The bulk modulus of 11 crystals of 5 elements is calculated one by one with PET-OMat-S in UPET until one comes to 198 GPa within 7 GPa.

For each candidate, the mean nearest-neighbour distance is known from earlier calculations:

\begin{tabular}{lr}
\hline
candidate & mean nearest-neighbour distance (Å) \\
\hline
Mg7Zn2CdSe4S6 (P1) & 2.46 \\
Hf4Ti2SiGeO16 (P-4m2) & 1.82 \\
TiAl3CoNiRh2 (Amm2) & 2.56 \\
Al2Ga2SbAsP2 (C2) & 2.44 \\
Ag2As2Te2SeS3 (Cm) & 2.46 \\
ScGa2InB4N8 (C2) & 1.72 \\
Mn4Al4Co3NiSi4 (P-43m) & 2.42 \\
Al8SiCS2N4 (Amm2) & 2.02 \\
Sc2Al2GaInN6 (C2) & 2.10 \\
CdAg2SnTe2Se2 (Ama2) & 2.71 \\
Ca3AgAu2Sb2P (Pm) & 2.83 \\
\hline
\end{tabular}

The candidates are crystals of 5 elements. Earlier results for crystals of 5 elements indicate that a larger mean nearest-neighbour distance mostly comes with a lower bulk modulus, and this guides which candidate is tried.

The search begins with Sc2Al2GaInN6, whose bulk modulus comes out at 190 GPa. The next candidate, Al8SiCS2N4, has a smaller mean nearest-neighbour distance of 2.02 Å and gives 123 GPa. Al8SiCS2N4 goes against the expected trend and lands further from the target. The mean nearest-neighbour distance alone does not decide, and the search goes on. The next candidate, ScGa2InB4N8, has a smaller mean nearest-neighbour distance of 1.72 Å and gives 225 GPa. By linear estimate from the last two results, the target lies near a mean nearest-neighbour distance of 1.80 Å. The closest remaining candidate, Hf4Ti2SiGeO16 at 1.82 Å, gives 203 GPa. The value lies within the tolerance, so this crystal is the answer to the search.